The question here is which of 13 crystals that contain potassium has a formation energy of -0.50 eV/atom, within 0.10 eV/atom, where the formation energy is calculated with r2SCAN in VASP one candidate at a time. From previous calculations we already know the mean nearest-neighbour distance of each candidate. These values are listed here.

```
candidate            structure  mean nearest-neighbour distance (Å)
KZr2AlO6                 Fm-3m                               2.2322
KAgF3         cubic perovskite                               2.3358
KAgCl2                   P-3m1                               2.8818
CsRb2KZr2F12              P3m1                               2.2135
KCdGeO3F                 P-6m2                               1.9557
KCdSb                   P4/nmm                               3.1798
KPb2PCl2                 P-6m2                               3.0195
KBaI3                     Pnma                               3.4517
KLiHgTe2                 I-4m2                               3.0587
K2Bi4S7                   C2/c                               2.6543
K3TaNb2O9                 Amm2                               2.0885
KLaTi2O6                 Fm-3m                               2.1145
KSrNbWO6                 F-43m                               2.1450
```

Earlier results for crystals that contain potassium show that those with a larger mean nearest-neighbour distance mostly have a higher formation energy, and this guides which candidate to try next. A first calculation for KLaTi2O6 gives a formation energy of -3.35 eV/atom. Below target. The next choice is KCdSb, with a larger mean nearest-neighbour distance of 3.1798 Å. Its result is -0.52 eV/atom. This crystal meets the tolerance, and the search closes after two runs.